The study searches 9 crystals of space group Imm2 for one with a Debye temperature of 455.28 K, within 20.00 K. We compute the Debye temperature for one candidate after another, using PET-OMAD-S in UPET 0.3.1. Previous calculations supply the mean nearest-neighbour distance for each candidate, listed here.

| candidate | mean nearest-neighbour distance (Å) |
|---|---|
| Ti2WMoCN | 2.035 |
| AlGa2As2P | 2.391 |
| HfMoAs2 | 2.584 |
| Al3AsP2 | 2.381 |
| Zr4HfCN4 | 2.260 |
| B3SbAsP | 2.061 |
| Rb2TiBr2Cl4 | 2.645 |
| AlCuPt | 2.605 |
| MgCd4Te3Se2 | 2.720 |

Earlier results for crystals of space group Imm2 show that those with a larger mean nearest-neighbour distance mostly have a lower Debye temperature. This guides the choice of candidates. Our first calculation, on Rb2TiBr2Cl4, returns 157.06 K. Since the value lies below the target, we choose a smaller mean nearest-neighbour distance and calculate Zr4HfCN4 (2.260 Å), which gives 588.40 K. A linear estimate from the last two results suggests a mean nearest-neighbour distance of about 2.379 Å. Among those left, Al3AsP2 is closest with 2.381 Å. Its result is 449.84 K. The search therefore ends with this crystal after three runs.